Goal for W2MoSi6 (C222): find the biaxial strain in the (010) plane that gives a volume per atom of 13.11 Å³, to within 0.03 Å³. Runs are done in UPET 0.3.1 at the PET-OMAD-S level. The available settings are -3, -2, -1 and 0 %, and no others can be run.

Starting at 0 %, the calculation gives 13.28 Å³.

Current value too high. As stretching a crystal usually gives it more volume, -2 % is the setting to try now. It gives 12.91 Å³.

A straight line through the last two runs reaches the target at about -0.9 %. The nearest available setting is -1 %, which gives 13.09 Å³.

Target reached, and the search ends after three runs.